We sought the biaxial strain in the (001) plane at which the in-plane stress of ZrHf4N5 (I4/mmm) reaches -5.6 GPa, within 1.0 GPa, using PET-MAD-S 1.6 calculations in UPET 0.3.1. Runs can be performed at -2, -1, +1 and +2 %, and at no other setting.

The first run, at +1 %, gave 5.3 GPa.

So far the result is too high. It is known that more stretching needs more tensile stress. The search therefore moves to -2 %. There the value is -12.8 GPa.

A straight line through the last two runs reaches the target at about -0.8 %. The nearest available setting is -1 %, which gave -6.0 GPa.

This lies within the tolerance of the target value. No further runs are needed.